Goal: among 16 crystals of two elements, find one whose density is 2.98 g/cm³ within 0.30 g/cm³. Calculations use PBEsol in GPAW, one crystal at a time. We already have the mean atomic mass for each crystal, listed below.

| candidate | mean atomic mass (u) |
|---|---|
| VC (P6_3/mmc) | 31.5 |
| Hf3P4 (C2/m) | 94.2 |
| CdTe (P3_121) | 120.0 |
| TiGe2 (Cmcm) | 64.4 |
| ScNb2 (P6_3/mmc) | 76.9 |
| Zn3P2 (P4_2/nmc) | 51.6 |
| Si3Ge2 (Cm) | 45.9 |
| CdCu3 (Pmmm) | 75.8 |
| Si7Sn (P-43m) | 39.4 |
| BaI2 (Pnma) | 130.4 |
| HfO2 (P4_2/mnm) | 70.2 |
| In3Fe (P4_2/mnm) | 100.1 |
| W4C3 (Cmmm) | 110.2 |
| CaNi2 (cubic Laves) | 52.5 |
| Zr2Au (I4/mmm) | 126.5 |
| Co2Mo (cubic Laves) | 71.3 |

In crystals of two elements, a higher density mostly goes with a higher mean atomic mass, according to earlier results. This guides the search.

1. We calculate ScNb2 first and get 6.84 g/cm³.
2. Above target. Si7Sn has a lower mean atomic mass, 39.4 u, and gives 3.03 g/cm³.

This is the crystal we wanted. We stop here.